The task is to determine the biaxial strain in the (0001) plane that brings the density of ZrMoN2 (P-6m2) to 8.085 g/cm³, allowing a deviation of 0.020 g/cm³. Each run is a PBEsol calculation in VASP 6.6.1. Consider only 0, +1, +2 and +3 %, since runs at any other setting are not possible here.

A first calculation at 0 % gives 8.191 g/cm³. The value so far is too high. Since stretching a crystal usually lowers its density, the next setting is +2 %. It gives 7.961 g/cm³. Drawing a straight line through the last two results puts the target near +0.9 %. The closest setting available is +1 %. It gives 8.077 g/cm³. The tolerance is satisfied, and the search is complete.